Runs with PBEsol in GPAW 26.7.0 were used to locate the biaxial strain in the (001) plane at which the density of GaIn3As4 (Pmm2) equals 5.472 g/cm³ to within 0.009 g/cm³. Calculations can only be done at -1, 0, +1 and +2 %.

Starting at 0 %, the result is 5.539 g/cm³. So far the value is too high. The next setting follows from the fact that stretching a crystal usually lowers its density, which points to +1 %. Its result is 5.494 g/cm³. The last step helped but did not go far enough. At +2 %, further in the same direction, the result is 5.449 g/cm³. The search ends without a match. The results for +1 % and +2 %, which are adjacent settings, bracket 5.472 g/cm³, yet both miss the tolerance. Best is +1 % with 5.494 g/cm³, and interpolating linearly gives about +1.5 %.